**Picking out one of the crystals that contain carbon with a given elastic constant C44**

The task is to find, among 14 crystals that contain carbon, a crystal with an elastic constant C44 of 123.04 GPa, to within 6.00 GPa, calculating one candidate at a time with PET-OMat-S in UPET.

To start with, this is the volume per atom of each candidate from earlier calculations:

| candidate | volume per atom (Å³) |
|---|---|
| HfTiC2 (P6_3mc) | 14.02 |
| W2SiC (R-3m) | 13.07 |
| Ru4SiC3 (R3) | 11.94 |
| HfTaAl3C4 (P-6m2) | 11.55 |
| ScRu3C (Pm-3m) | 13.56 |
| TaW2MoCN3 (P3m1) | 10.52 |
| TaVCN (P3m1) | 10.12 |
| AlMo4C3 (P6_3/mmc) | 12.02 |
| Mn3InC (Pm-3m) | 12.03 |
| Cd3Ge3B2C2 (P-6m2) | 15.95 |
| HfSi2C3 (P3m1) | 12.35 |
| TaAlC2 (P6_3mc) | 13.26 |
| Mn6ZnGeC2 (P4/mmm) | 11.09 |
| HfTi2C3 (P-3m1) | 11.01 |

For crystals that contain carbon, earlier results show that the volume per atom and the elastic constant C44 mostly move in opposite directions, with a larger volume per atom going along with a lower elastic constant C44, and that guides the search.

Beginning with Mn3InC, we get an elastic constant C44 of 54.53 GPa. We're below the target, so we pick TaW2MoCN3, whose volume per atom of 10.52 Å³ is smaller. That gives 222.05 GPa. Following a straight line through the last two results lands at a volume per atom near 11.41 Å³. HfTaAl3C4, at 11.55 Å³, is the nearest remaining match, and it gives 157.43 GPa. A straight line through the last two results puts the target at a volume per atom of about 12.10 Å³. Among the candidates left, AlMo4C3 comes nearest with 12.02 Å³, and it gives 122.04 GPa. This is the one we wanted, and the search ends after four runs.